### Strain along [100] under uniaxial stress as a means of adjusting the density of HfGeSe4 (I4_1/a)

The aim was to find the strain along [100] under uniaxial stress that brings the density of HfGeSe4 (I4_1/a) to 6.825 g/cm³, within 0.007 g/cm³. The calculations used r2SCAN in the unnamed code. No setting other than -1.2, 0, +1.2 and +2.4 % is accessible to the calculations.

At 0 %, the first calculation gave 6.874 g/cm³.

So far the result is too high. It is known that stretching a crystal usually lowers its density. The search therefore moves to +1.2 %. There the value is 6.841 g/cm³.

Since the last step moved toward the target without reaching it, we went on to +2.4 %. This gave 6.808 g/cm³.

No available setting meets the tolerance. The results for +1.2 % and +2.4 %, two adjacent settings, lie on either side of 6.825 g/cm³. The better of these is +1.2 %, giving 6.841 g/cm³. Interpolating linearly between them, the target would be reached at about +1.8 %.